The question for this part of the work was at what share of Cl replaced by Br the volume per atom of LiCl (rock salt) comes to 20.82 Å³, within 0.20 Å³. We answered it with LAK calculations in VASP 6.6.1. The set of settings we were able to run comprises 0, 25, 50, 75 and 100 % and nothing else.

The first run, at 25 %, gave 17.76 Å³. As the value fell short of the target and one point could not show the way, we added a run at 75 %, which returned 19.90 Å³. Following a straight line through the previous two results, we expected to meet the target at about 96 %. The closest available setting, 100 %, gave 20.78 Å³. Since this is within the tolerance, the search was complete.

All of the runs described above appear in the next table, listed in the sequence in which they were made.

| share replaced (%) | volume per atom (Å³) |
|---|---|
| 25 | 17.76 |
| 75 | 19.90 |
| 100 | 20.78 |